The volume per atom of Si7Ge9 (Pm) depends on the biaxial strain in the (100) plane. Target: 22.15 Å³, tolerance 0.03 Å³. Each run is a CHGNet 0.3.0 calculation in the chgnet package. The run grid is fixed at -2.4, -1.2, 0, +1.2 and +2.4 %. Points between these settings cannot be run.

At 0 %, the first calculation gives 22.31 Å³. The value so far is too high. Since stretching a crystal usually gives it more volume, the next setting is -2.4 %. It gives 22.02 Å³. The last two points, joined by a straight line, hit the target near -1.3 %. Next run: -1.2 %. Result: 22.16 Å³. The result is close enough to 22.15 Å³. The search ends here, after three runs.